Searching crystals with the wurtzite structure for a given minimum direct gap

Among 12 crystals with the wurtzite structure, we look for one with a minimum direct gap within 0.1 eV of 8.3 eV. Calculations with AM05 in Quantum ESPRESSO are run for one candidate at a time. We begin from earlier calculations, which give the following mean nearest-neighbour distance for the candidates.

| candidate | mean nearest-neighbour distance (Å) |
|---|---|
| AlP | 2.369 |
| SiC | 1.885 |
| SnC | 2.176 |
| CdSe | 2.640 |
| GaP | 2.354 |
| BN | 1.559 |
| InP | 2.541 |
| MgS | 2.452 |
| AlN | 1.894 |
| ZnO | 1.972 |
| BP | 1.950 |
| CdTe | 2.828 |

In crystals with the wurtzite structure, as earlier results show, the minimum direct gap is mostly smaller where the mean nearest-neighbour distance is larger. This points to which candidate to take. For the first candidate, InP, the calculation gives 0.7 eV. The value falls short of the target, which points to a crystal with a smaller mean nearest-neighbour distance. BN has 1.559 Å, and its calculation gives 8.3 eV. This crystal meets the target of 8.3 eV within the tolerance, so it is the one we wanted.